The aim is to find, among 13 films with (110) faces that contain copper, a crystal whose surface energy comes to 1.41 J/m² within 0.03 J/m². The surface energy of one candidate at a time is calculated with MEAM in LAMMPS.

Values of the mean nearest-neighbour distance for all candidates, taken from earlier calculations, appear in the following table.

\begin{tabular}{lrrr}
\hline
candidate & crystal structure & film & mean nearest-neighbour distance (Å) \\
\hline
NiCu2(110) & fluorite & 11.4 Å & 2.3600 \\
CuPt(110) & P4mm & 7.7 Å & 2.5680 \\
CoCu2(110) & fluorite & 5.9 Å & 2.3534 \\
Cu(110) & fcc & 19.3 Å & 2.5180 \\
Cu3Pt(110) & Pmmm & 4.3 Å & 2.5077 \\
Ni2Cu3(110) & I4/mmm & 5.3 Å & 2.4848 \\
NiCu(110) & P4/mmm & 8.7 Å & 2.4836 \\
Cu2Pt(110) & Immm & 10.9 Å & 2.5653 \\
NiCu5(110) & C2/m & 9.8 Å & 2.4964 \\
CuPt3(110) & Pmmm & 6.8 Å & 2.6891 \\
CuPd(110) & CsCl type & 6.3 Å & 2.5060 \\
NiCu3(110) & Pmmm & 4.2 Å & 2.4483 \\
CoCu3(110) & P4/mmm & 7.0 Å & 2.4799 \\
\hline
\end{tabular}

Among films with (110) faces that contain copper, earlier results indicate that a larger mean nearest-neighbour distance mostly goes with a higher surface energy, so the search was steered by the mean nearest-neighbour distance of each candidate.

The first candidate is Cu2Pt(110), which gives 1.49 J/m².

Since the value lies above the target, the search moves to a smaller mean nearest-neighbour distance and takes Cu(110) (2.5180 Å), which yields 1.41 J/m².

That result matches the target of 1.41 J/m², so this crystal is the one that was sought.